Using CP2K 2026.2 with PBE+D3(BJ), we screen 10 films that contain oxygen one by one for an electron affinity of 4.355 eV within 0.200 eV. From earlier calculations, the candidates have the following mean nearest-neighbour distances:

| candidate | crystal structure | film | mean nearest-neighbour distance (Å) |
|---|---|---|---|
| TeO2(001) | P4_32_12 | 9.3 Å | 1.951 |
| Ga2SiGeO7(010) | Cm | 4.1 Å | 1.787 |
| AlGaO3(10-11) | R-3 | 8.1 Å | 1.815 |
| SnO2(100) | rutile | 9.7 Å | 2.065 |
| AlInO3(100) | C2/m | 12.8 Å | 1.855 |
| MgO(001) | rock salt | 4.2 Å | 2.125 |
| GeO2(0001) | P3_221 | 5.7 Å | 1.715 |
| SiO2(0001) | P3_221 | 9.1 Å | 1.596 |
| SrCuO2(001) | Cmcm | 7.8 Å | 2.044 |
| NaLaO2(11-20) | R-3m | 7.2 Å | 2.286 |

For films that contain oxygen, earlier results link a larger mean nearest-neighbour distance mostly to a smaller electron affinity. This guides the selection.

First, GeO2(0001) is calculated: 6.295 eV. The value is too high. TeO2(001), with a larger mean nearest-neighbour distance (1.951 Å), gives 3.332 eV. From a straight line through the last two points, the target lies at a mean nearest-neighbour distance near 1.870 Å. We calculate AlInO3(100) (1.855 Å) and obtain 4.407 eV. The search stops here: this is the crystal sought.